### Searching crystals that contain fluorine for a chosen Fermi velocity

We search 9 crystals that contain fluorine for a Fermi velocity of 6.705 ×10⁵ m/s, within 0.200 ×10⁵ m/s, calculating one candidate at a time with rev-vdW-DF2 in VASP.

The table lists the mean atomic mass of each candidate, which we already know.

```
candidate,mean atomic mass (u)
SnPbNF (Pmm2),89.7
CuF (I4/mmm),41.3
SnPbPF (Amm2),94.0
AuF (I4/mmm),108.0
HgF (wurtzite),109.8
SnPbAsF (Amm2),105.0
Co2NF (R3m),37.7
AgF (I4/mmm),63.4
HgF (zinc blende),109.8
```

The choice follows a trend seen in earlier results for crystals that contain fluorine. Those with a higher mean atomic mass mostly have a higher Fermi velocity.

We start with AuF, whose Fermi velocity comes out at 1.828 ×10⁵ m/s. Since the value lies below the target, we move to a higher mean atomic mass and take HgF (wurtzite), at 109.8 u. It yields 6.777 ×10⁵ m/s. With this crystal the search is complete after two runs, since it is the one we are looking for.